The question is which of 13 crystals of space group P4/mmm has a shear modulus of 46.1 GPa, within 3.0 GPa. The shear modulus is calculated with PET-OMat-S in UPET, for one candidate at a time.

Below, the mean nearest-neighbour distance of each candidate is given. All values stem from earlier calculations.

| candidate | mean nearest-neighbour distance (Å) |
|---|---|
| Fe3Co4Pt | 2.45 |
| HfTaSi2 | 2.62 |
| MnFeNi2 | 2.51 |
| FeCo2Pd | 2.59 |
| Y3InN4 | 2.39 |
| Fe2Co5Ni | 2.48 |
| Mg2Mn6CN | 2.09 |
| Al6PtRh4Ir | 2.60 |
| Mn6AlAgC2 | 2.09 |
| CoRh | 2.58 |
| YAl7N8 | 1.98 |
| Zr2CuPt | 2.86 |
| Mn4FeCo3 | 2.45 |

The choice is guided by earlier results. For crystals of space group P4/mmm, those with a larger mean nearest-neighbour distance mostly show a lower shear modulus.

Mg2Mn6CN is the first candidate. Its shear modulus is 60.6 GPa. This lies above the target. A crystal with a larger mean nearest-neighbour distance is tried next: Fe3Co4Pt, at 2.45 Å. The result is 69.9 GPa. Against the rule of thumb, Fe3Co4Pt moved the result away from the target. So the mean nearest-neighbour distance is only a rough guide. The search goes on. To bring the value down toward the target, we try a larger mean nearest-neighbour distance. HfTaSi2, at 2.62 Å, gives 47.1 GPa. So this crystal meets the target of 46.1 GPa. The search stops.